We are looking for a crystal among 11 crystals that contain strontium whose band gap is 2.3 eV, to within 0.2 eV. Each candidate is calculated with PBE in ABINIT 10.8.3, one after the other. Previous calculations supply the formation energy of each candidate. They are summarised in the following table.

| candidate | structure | formation energy (eV/atom) |
|---|---|---|
| BaSrCuO3 | C2/m | -2.00 |
| BaSrZrSnO6 | Pmmm | -2.70 |
| BaSrF4 | P4/nmm | -3.88 |
| BaSrH3NO6 | P-6 | -1.54 |
| Sr2ZrSnO6 | I4/m | -2.72 |
| Ba2SrZr3O9 | P4/mmm | -3.24 |
| Sr2ZrSnO6 | Amm2 | -2.68 |
| Sr2RuO4 | I4/mmm | -2.08 |
| SrGeN2 | P4/nmm | -0.38 |
| Ba3SrI4F4 | I4mm | -2.93 |
| Sr2PtTeO6 | I4/m | -1.59 |

Earlier results for crystals that contain strontium show that those with a higher formation energy mostly have a smaller band gap. We use this to guide the choice of candidates.

The search begins with Ba3SrI4F4, with a band gap of 4.2 eV.

Too high. We therefore moved to a higher formation energy and took Sr2RuO4, with -2.08 eV/atom. It yields 0.0 eV.

Drawing a straight line through the last two results, we expect the target at a formation energy of roughly -2.55 eV/atom. Sr2ZrSnO6 (Amm2), with -2.68 eV/atom, is the nearest remaining candidate and gives 2.3 eV.

This crystal meets the target within the tolerance, so no further candidates were needed after three runs.